Using GPAW 26.7.0 with PBE+D3(BJ), we search for the biaxial strain in the (0001) plane that brings the maximum zone-centre phonon frequency without LO shift of GaIn3Se4 (P3m1) to 268 cm⁻¹ within 1 cm⁻¹. The accessible settings are restricted to -3, -2, -1 and 0 %.

The first run, at 0 %, gives 259 cm⁻¹. Since the first run used an end setting and fell short, the remaining candidates lie on one side only. The next run, at -2 %, gives 269 cm⁻¹. This is within tolerance of the target, and no further runs are needed. Interpolated, the setting for exactly 268 cm⁻¹ is about -1.80 %.